Which of 12 films with (010) faces has an ionisation energy of 5.913 eV, within 0.050 eV? The ionisation energy is calculated with HSE06@PBE in GPAW 26.7.0 for one candidate at a time. Geometry relaxation was done separately, with PBE.

The table below lists the band gap of every candidate, taken from earlier calculations.

\begin{tabular}{lrrr}
\hline
candidate & crystal structure & film & band gap (eV) \\
\hline
AlGa3InAs5(010) & Cm & 4.1 Å & 2.3 \\
Al4GaAsP4(010) & Cm & 5.9 Å & 1.2 \\
Zr2SeO3(010) & – & 10 Å, Se at the surface & 3.0 \\
MgZnO2(010) & Cm & 5.0 Å & 3.8 \\
Si2Ge3Sn(010) & Imm2 & 12.3 Å, H-capped & 1.2 \\
Al2InP3(010) & Imm2 & 12.0 Å & 1.8 \\
Al3GaAs3P(010) & Cm & 6.0 Å & 1.0 \\
GaAlN2(010) & Pmc2\_1 & 5.5 Å & 3.3 \\
BaI2(010) & Pnma & 8.2 Å & 4.7 \\
AlIn3P4(010) & Cm & 8.3 Å & 2.1 \\
Al4As3F3(010) & Cm & 7.9 Å & 2.6 \\
AlGaIn2N4(010) & Cm & 6.7 Å & 1.9 \\
\hline
\end{tabular}

Among films with (010) faces, a larger band gap mostly goes with a higher ionisation energy, according to earlier results. The search uses this.

The first candidate is Si2Ge3Sn(010), with an ionisation energy of 4.508 eV.

That is too low. Next comes a crystal with a larger band gap: Zr2SeO3(010), at 3.0 eV. It gives 6.968 eV.

By a linear estimate from the last two results, the target lies at about 2.2 eV in band gap. Next is AlGa3InAs5(010) (2.3 eV): 5.699 eV.

The last two results, joined by a straight line, place the target near a band gap of 2.4 eV. Al4As3F3(010), with 2.6 eV, is closest of those left. Result: 6.131 eV.

In total, four runs were made. The wanted band gap was expected between 2.3 eV and 2.6 eV, judging by the results and the rule that directed the search. The untried candidates all lie outside this range. The closest result belongs to AlGa3InAs5(010): 5.699 eV.